Among 11 crystals of space group Pm, which has a bulk modulus of 90.0 GPa, within 5.0 GPa? We calculate the bulk modulus for one candidate after another with PET-MAD-S 1.6 in UPET 0.3.1.

From earlier calculations, the candidates have the following mean nearest-neighbour distance:

\begin{tabular}{lr}
\hline
candidate & mean nearest-neighbour distance (Å) \\
\hline
Zr2Nb2Si3Ge & 2.5538 \\
In6SbAs5 & 2.6524 \\
AlGa2AsN4 & 1.8986 \\
Cu2AgAu3Sn2 & 2.6834 \\
Ge5SnTe6 & 2.8415 \\
GaIn5Sb3As2P & 2.6266 \\
Ti3VSi4 & 2.4501 \\
Y2Br3Cl3 & 2.7857 \\
Hf2SiGe3N8 & 1.8347 \\
Si3GeSn2N8 & 1.8005 \\
TiTa2VC2 & 2.1068 \\
\hline
\end{tabular}

Earlier results for crystals of space group Pm show that those with a larger mean nearest-neighbour distance mostly have a lower bulk modulus. This guides the choice of the next candidate. The first run concerns Y2Br3Cl3 and gives 16.0 GPa. The result falls short of the target. We therefore choose TiTa2VC2, whose mean nearest-neighbour distance is smaller (2.1068 Å), and obtain 209.7 GPa. Drawing a straight line through the last two points gives a target mean nearest-neighbour distance of about 2.5263 Å. The candidate closest to this is Zr2Nb2Si3Ge, with 2.5538 Å. It yields 151.8 GPa. The result exceeds the target. We therefore choose Cu2AgAu3Sn2, whose mean nearest-neighbour distance is larger (2.6834 Å), and obtain 93.3 GPa. The search therefore ends with this crystal.